A search of crystals of space group P3m1 for a target minimum optical phonon frequency

Our question is which of 12 crystals of space group P3m1 has a minimum optical phonon frequency equal to 54.95 cm⁻¹, within a tolerance of 4.00 cm⁻¹. We answer it by calculating one candidate at a time, with PBE in VASP 6.6.1. For each candidate, the bulk modulus is known from earlier calculations and is shown below.

```
candidate    bulk modulus (GPa)
Al3NiPt                   140.4
AlGa2P3                    78.9
AlWCN                     210.6
Zn2Cd2SeS3                 57.0
ZnCd2SeS2                  53.2
Mg3Se2S                    48.4
ZnCd2TeSe2                 44.5
AlGa3In2Sb6                42.0
K2Sn2SbP                   23.7
MgHgS2                     52.8
HgSiSbN                    60.3
ScAl2InN4                 154.8
```

For crystals of space group P3m1, earlier results suggest a simple rule: where the bulk modulus is higher, the minimum optical phonon frequency is mostly higher as well. We let this rule guide the search.

A first calculation is made for AlGa3In2Sb6. The result is 24.64 cm⁻¹. This is too low, so we next choose a crystal with a higher bulk modulus: AlGa2P3, whose bulk modulus is 78.9 GPa. It gives 72.10 cm⁻¹. Assuming a straight line through the two most recent points, the target should correspond to a bulk modulus of about 65.6 GPa. We therefore calculate HgSiSbN, whose bulk modulus of 60.3 GPa is closest, and obtain 37.45 cm⁻¹. After three runs, the search can be brought to a close. The results so far, read together with the guiding rule, place the bulk modulus of the wanted crystal between 60.3 GPa and 78.9 GPa. None of the candidates not yet tried lies in this interval. The nearest value obtained was that of AlGa2P3, at 72.10 cm⁻¹.